The aim is to find, among 11 crystals that contain gallium, one whose minimum direct gap is 4.1 eV to within 0.1 eV. Each candidate is calculated in turn with PW91, using Quantum ESPRESSO 7.5. We took structures that had already been relaxed with PBEsol. We already have the mean atomic mass for all candidates, as listed below.

| candidate | mean atomic mass (u) |
|---|---|
| ZnGa2O4 (spinel) | 38.4 |
| ScGaO3 (R3) | 32.5 |
| Al2Ga2SbAs3 (Fmm2) | 67.5 |
| AlGaO3 (R3c) | 28.9 |
| Y3Sc2GaN6 (P3m1) | 42.5 |
| GaAl3As4 (Amm2) | 56.3 |
| YAlGa2N4 (Pm) | 38.9 |
| AlGaIn2N4 (I-4) | 47.8 |
| AlGaInP3 (P3m1) | 50.7 |
| Ga2AsP (R3m) | 61.3 |
| GaInN2 (P3m1) | 53.1 |

Among crystals that contain gallium, a higher mean atomic mass has mostly gone with a smaller minimum direct gap in earlier results. We use that to guide the choice.

1. Our first calculation is for Al2Ga2SbAs3 and gives 0.7 eV.
2. That is too low, so a crystal with a lower mean atomic mass is next: ZnGa2O4, whose mean atomic mass is 38.4 u. It gives 2.8 eV.
3. Too low a value calls for a lower mean atomic mass. The candidate AlGaO3, with 28.9 u, is calculated next and gives 4.1 eV.

With that, the crystal we were after is found, after three runs.